Which of 10 films that contain arsenic comes to an ionisation energy of 4.91 eV, within 0.03 eV, was determined through successive PBE calculations in the unnamed plane-wave code, one candidate per run.

The mean nearest-neighbour distance of each candidate is known from earlier calculations and is listed in the following table.

| candidate | crystal structure | film | mean nearest-neighbour distance (Å) |
|---|---|---|---|
| Ga5In10As11N4(11-20) | – | 11 Å, N at the surface | 2.35 |
| Al5As2P3(11-20) | R3m | 7.9 Å | 2.38 |
| InAs(110) | zinc blende | 6.6 Å | 2.67 |
| Al2GaAs2P(010) | Cm | 6.0 Å | 2.40 |
| In5As2P3(010) | Cm | 4.3 Å | 2.54 |
| AlGaInAs3(010) | Imm2 | 10.4 Å | 2.51 |
| BAsO4(100) | I-4 | 4.6 Å | 1.49 |
| Ga2AsN(11-20) | R3m | 3.6 Å | 2.01 |
| Ga5As4P(11-20) | R3m | 8.1 Å | 2.43 |
| Rb3As(0001) | P6_3/mmc | 5.4 Å | 3.71 |

The choice was guided by earlier results for films that contain arsenic, in which a larger mean nearest-neighbour distance usually accompanied a lower ionisation energy.

1. Starting with Al5As2P3(11-20), the calculation gives an ionisation energy of 5.57 eV.
2. Since the value exceeds the target, the next candidate is InAs(110), whose mean nearest-neighbour distance is larger at 2.67 Å. Its result is 4.91 eV.

This crystal is therefore the one that was sought, and the search ended there.